The target is a density of 4.96 g/cm³, within 0.20 g/cm³, among 10 crystals of space group P3m1. The density is obtained for one candidate at a time from CHGNet 0.3.0+D3(BJ) calculations in the chgnet package. The known mean atomic masses of the candidates are listed in the table below.

```
candidate   mean atomic mass (u)
Al4Te2SeS                   59.3
Al2AsP                      40.0
Cd2SeS                      84.0
Al5InN6                     27.8
TiSn2Se4S2                  73.9
ZnHgSeS                     94.3
Ga3AsP2                     57.7
WMoSe3S                     91.5
In2AsP                      83.9
Mo2Te3Se                   108.9
```

The choice is guided by earlier results for crystals of space group P3m1, in which those with a higher mean atomic mass mostly also have a higher density.

1. The first candidate is Mo2Te3Se, whose density comes out as 7.81 g/cm³.
2. With the value too high, Al4Te2SeS is chosen next for its lower mean atomic mass of 59.3 u. Its result is 3.89 g/cm³.
3. A straight line through the last two results puts the target at a mean atomic mass of about 72.8 u. Of those left, TiSn2Se4S2 comes nearest (73.9 u), and it gives 5.50 g/cm³.

After three runs, no crystal satisfying the criterion has been found. The results obtained and the rule that directed the search indicate a mean atomic mass in the range from 59.3 u to 73.9 u for the wanted crystal. No candidate that has not yet been tried lies in this range. The nearest value recorded is 5.50 g/cm³, for TiSn2Se4S2.